# Selection of a crystal by density from crystals of space group R3m

We sought, among 11 crystals of space group R3m, a crystal with a density of 6.2 g/cm³ to within 0.1 g/cm³. Candidates were calculated one after another with PBEsol using Quantum ESPRESSO. The known values of the mean atomic mass for the candidates are given in the following table.

```
candidate    mean atomic mass (u)
Zn3BeCd3Se7                  78.2
ZnPbTe2                     131.9
Si3Sn2C5                     38.2
AlGa3Sb4                     90.4
ZnAlPS                       38.8
SiGe5C2                      51.9
HfGeO3                       59.8
AlGa4As3P2                   59.3
CdHg3Te4                    153.1
Cr3Fe2O8                     30.4
TiTaSiC                      67.2
```

For crystals of space group R3m, earlier results indicate that the density is mostly higher where the mean atomic mass is higher. The search made use of this relation.

1. The first candidate, AlGa4As3P2, gives a density of 4.5 g/cm³.
2. Since the result is too low, AlGa3Sb4, whose mean atomic mass is higher at 90.4 u, was calculated next, giving 5.2 g/cm³.
3. Fitting a straight line to the last two points, the target corresponds to a mean atomic mass near 134.8 u. ZnPbTe2, at 131.9 u, is the nearest candidate left and yields 6.2 g/cm³.

With the tolerance met, this crystal is identified as the one sought.